The task was to identify, among 11 films with (100) faces, a crystal with an electron affinity of 1.0 eV ± 0.1 eV. I calculated candidates one by one using PBE0@PBE in GPAW. Structural relaxation was done separately, with PBEsol, before these runs. For each candidate, the band gap from earlier calculations is as follows.

| candidate | crystal structure | film | band gap (eV) |
|---|---|---|---|
| HfO2(100) | I4_1/amd | 4.0 Å | 6.71 |
| SiGeN2O(100) | – | 10 Å, N at the surface | 5.14 |
| GaIn2AsP2(100) | Imm2 | 8.2 Å | 2.51 |
| ZrO2(100) | P4_2/nmc | 9.0 Å | 5.62 |
| Zr3S2O4(100) | – | 8 Å, S at the surface | 3.23 |
| BaSeO3(100) | P2_1/m | 8.9 Å | 5.89 |
| AgBiSCl2(100) | Cmcm | 6.0 Å | 3.69 |
| GaAl3N4(100) | Pmn2_1 | 6.3 Å | 4.53 |
| Al2GaP2N(100) | Imm2 | 7.2 Å | 2.24 |
| BaHfTe3(100) | Pnma | 12.0 Å | 2.02 |
| SiGe(100) | I-4m2 | 3.9 Å, H-capped | 3.46 |

For films with (100) faces, earlier results show that a larger band gap mostly goes with a smaller electron affinity, and I choose the next candidate on that basis.

1. Starting candidate: GaIn2AsP2(100), result 3.3 eV.
2. Since the value exceeds the target, I took ZrO2(100), whose band gap is larger at 5.62 eV. The result was 1.0 eV.

This crystal is the one I was looking for.